Runs with PBEsol in VASP are used to find the biaxial strain in the (111) plane at which FeNi2S4 (spinel) reaches an in-plane stress of 2.7 GPa. A deviation of up to 0.3 GPa is accepted. Calculations are available only at -1.5, -0.75, +0.75 and +1.5 %.

The search starts at −1.5 %. The result is −3.0 GPa. A result that is too low calls for a change of setting. The change is chosen because more stretching needs more tensile stress. +0.75 % is taken next. It yields 1.4 GPa.

The last two runs define a straight line. It meets the target at about +1.41 %. The next run is at +1.5 %, the nearest available setting, and gives 2.8 GPa. The target of 2.7 GPa is reached within the tolerance. The search ends after three runs.

The runs described above are listed below in the order in which they were made.

```
strain (%)  in-plane stress (GPa)
−1.5                         −3.0
0.75                          1.4
1.5                           2.8
```